**Matching a target minimum direct gap within crystals that contain germanium**

13 crystals that contain germanium are candidates. Target minimum direct gap: 2.46 eV, within 0.20 eV. Each is calculated in turn with HSE06 in the unnamed code. Geometries come from an earlier relaxation with PBEsol.

Each candidate with its known mean atomic mass:

```
candidate       structure  mean atomic mass (u)
Si6Ge7Sn               C2                 56.83
Ti3GeO8              Cmmm                 28.69
Si2GeSnO8            Imm2                 31.29
GeTe            rock salt                100.11
Rb2Ag2SiGeO6           C2                 48.62
SiGe2SnO8            Cmm2                 35.00
SiGe          zinc blende                 50.36
ZrGeO4              P-4m2                 37.98
Si3GeO8              Cmmm                 23.74
Si3Ge2               R-3m                 45.90
HfGeN2                R3m                 69.78
CaCdGeP2           P6_3mc                 57.41
SiGe9                 R3m                 68.18
```

Among crystals that contain germanium, a higher mean atomic mass has mostly gone with a smaller minimum direct gap in earlier results. The choice follows this.

Run 1 is Rb2Ag2SiGeO6, with minimum direct gap at 2.94 eV.

This is too high, so a crystal with a higher mean atomic mass is taken next: Si6Ge7Sn, whose mean atomic mass is 56.83 u. It gives 1.48 eV.

Linear estimate from the last two results: mean atomic mass about 51.32 u. Closest remaining is SiGe, at 50.36 u, giving 2.57 eV.

This crystal meets the target of 2.46 eV within tolerance. Search ends.